Picking a crystal from crystals of three elements by its minimum direct gap

Among 9 crystals of three elements, the search looks for one whose minimum direct gap comes to 2.410 eV, give or take 0.200 eV, calculating candidates one by one with PBE in Quantum ESPRESSO.

The table below gathers the mean nearest-neighbour distance of each candidate, taken from earlier calculations.

| candidate | structure | mean nearest-neighbour distance (Å) |
|---|---|---|
| InAlN2 | Cm | 1.97 |
| Si3CO8 | P3 | 1.52 |
| Ca2BrN | R-3m | 2.63 |
| AlBAs2 | P-4m2 | 2.24 |
| ZrSi3O8 | C222 | 1.82 |
| Mg4CdTe5 | R3m | 2.82 |
| K2GeBr6 | Fm-3m | 2.79 |
| NaH2N | Fddd | 1.39 |
| Rb2WO4 | spinel | 2.12 |

In earlier calculations on crystals of three elements, a larger mean nearest-neighbour distance has mostly been accompanied by a smaller minimum direct gap, which gives the search a sensible direction.

The first candidate is Si3CO8, and its minimum direct gap comes out at 5.715 eV. Being too high, the result points towards a larger mean nearest-neighbour distance, so Ca2BrN is tried next. Its mean nearest-neighbour distance is 2.63 Å, and it yields 2.448 eV. That is within the tolerance, so this crystal is the one the search was looking for, found after two runs.